Search for a prescribed minimum direct gap among crystals that contain niobium

Which of 11 crystals that contain niobium has a minimum direct gap of 4.7 eV, within 0.1 eV? We calculate the minimum direct gap one candidate at a time with PBE0@PBE in GPAW. Geometries come from an earlier relaxation with PBEsol. Already known for all candidates is the mean atomic mass, shown below.

| candidate | structure | mean atomic mass (u) |
|---|---|---|
| Na3NbO8 | I-42m | 24 |
| TaNbSe5 | Pmm2 | 96 |
| KCaZrNbO6 | F-43m | 36 |
| KNbO3 | P4mm | 36 |
| NbNO | C2/m | 41 |
| LiNb2HO6 | R3 | 29 |
| TaNbO5 | Pmm2 | 51 |
| TaNbSb2O10 | Pm | 48 |
| Nb2O5 | Pmm2 | 38 |
| YNbSN2 | P-6m2 | 48 |
| TaNbS5 | Pmm2 | 62 |

The choice is guided by earlier results for crystals that contain niobium: those with a higher mean atomic mass mostly have a smaller minimum direct gap.

The calculation begins with Na3NbO8 and yields 5.8 eV. This is too high, so a crystal with a higher mean atomic mass follows: NbNO (41 u), giving 3.9 eV. Since the value lies below the target, we turn to LiNb2HO6, whose mean atomic mass is lower at 29 u. It gives 5.8 eV. Since the value lies above the target, we turn to Nb2O5, whose mean atomic mass is higher at 38 u. It gives 4.7 eV. This is the crystal sought, found after four runs.